At which strain along [001] under uniaxial stress does the transverse strain of K2SnCl6 (P4/mnc) come to -0.78 %, within 0.10 %? To answer this, PET-MAD-S 1.6 calculations are run in UPET at several settings. Calculations are possible at -3, -1.5, +1.5 and +3 %. Settings in between these values are not covered.

A first run is made at -1.5 %. It gives 0.68 %. The current result is too high. Since a crystal that is stretched in one direction usually shrinks across it, the next setting is chosen on the side that corrects this, which is +3 %. It gives -0.97 %.

The runs at -1.5 % and +3 % bracket the target. A run at +1.5 %, which lies between them, gives -0.46 %. Since +1.5 % and +3 % are neighbours among the available settings and their results bracket -0.78 % without either being within the tolerance, no setting satisfies the search. The best available is +3 %, at -0.97 %. Linear interpolation gives about +2.4 % for the target.